The aim here is to find the biaxial strain in the (0001) plane at which the mean nearest-neighbour distance of Co7Ir (P-6m2) reaches 2.436 Å, within 0.001 Å. The calculations use PBEsol in Quantum ESPRESSO 7.5. The settings available for the runs were -1.5, 0, +1.5 and +3 %, and no others.

Starting with 0 %, we get 2.442 Å. The value so far is too high. Since stretching a crystal usually moves its atoms apart, the next setting should lie on the side that corrects this, so we try -1.5 %, which gives 2.436 Å. With this result inside the tolerance, we can stop the search.